The aim is the biaxial strain in the (0001) plane that brings the mean nearest-neighbour distance of ScTaC2 (R-3m) to 2.2243 Å, within 0.0010 Å. Calculations with PBEsol in the unnamed code answer this. Calculations are available only at -0.8, 0, +0.8 and +1.6 %.

We start at 0 %, which gives 2.2319 Å. As stretching a crystal usually moves its atoms apart and the result so far is too high, the search moves to -0.8 %, giving 2.2238 Å. This meets the target within tolerance, which ends the search. An interpolation between the runs puts exactly 2.2243 Å at about -0.751 %.